The aim here is to find the biaxial strain in the (10-10) plane at which the lattice thermal conductivity at 300 K of MgCO3 (R-3c) comes to 17.4 W/(m K), within 0.2 W/(m K). Each step is a PET-MAD-S 1.6 calculation run in UPET. Since calculations could be done at -0.8, 0, +0.8 and +1.6 % only, the question must be answered among these values.

At 0 %, the starting point, the result is 16.3 W/(m K).
This is too low, and a single run does not tell us which way to move, so a second run is made at +1.6 %. It gives 13.2 W/(m K).
Fitting a straight line to the last two runs puts the target at about -0.57 %. We take -0.8 %, as close as we can get, and find 17.5 W/(m K).
The result is therefore acceptable and no further runs are needed.

The runs described above are listed below in the order in which they were carried out.

| strain (%) | lattice thermal conductivity at 300 K (W/(m K)) |
|---|---|
| 0 | 16.3 |
| 1.6 | 13.2 |
| -0.8 | 17.5 |